At which pressure does the change in volume per atom of SiGe2Pb (P3m1) come to -2.947 %, within 0.300 %? Calculations with PBE in GPAW answer this. Runs are available only at the following settings: 1.5, 3, 4.5 and 6 GPa.

The search starts at 4.5 GPa, which gives -7.349 %. Too low so far. To find out which way to move, a second run is done at 1.5 GPa, with a result of -2.808 %. This result is close enough to the target of -2.947 %, and the search stops after two runs.